One candidate at a time, the ionisation energy of 13 sheets that contain tungsten is calculated with PBE+D3(BJ) in GPAW until one lies within 0.06 eV of 5.90 eV.

Each candidate's mean nearest-neighbour distance, known from earlier calculations, appears in the following table.

```
candidate                form  mean nearest-neighbour distance (Å)
WS3              single layer                                 2.21
V2WMoO10             2 layers                                 1.72
Cu2WSe2S2        single layer                                 2.30
W2TeSe3              2 layers                                 2.57
W2Se3S           single layer                                 2.47
WMoS4                2 layers                                 2.40
WMoTe4               2 layers                                 2.73
WMoTe2Se2        single layer                                 2.61
NbReWS6          single layer                                 2.40
NbWS4            single layer                                 2.42
WMoSe4               2 layers                                 2.53
WTeSe                4 layers                                 2.60
WS2        parallel, S over S                                 2.41
```

The choice draws on earlier results for sheets that contain tungsten: those with a larger mean nearest-neighbour distance mostly show a lower ionisation energy.

The search opens with WMoSe4, which gives 5.00 eV.

This is too low, so a crystal with a smaller mean nearest-neighbour distance is next: WS3, with 2.21 Å. It gives 5.82 eV.

Since the result is below the target, the next candidate has a smaller mean nearest-neighbour distance. The choice is V2WMoO10 (1.72 Å), which gives 5.86 eV.

Its value matches the target of 5.90 eV within the tolerance, so the search ends here.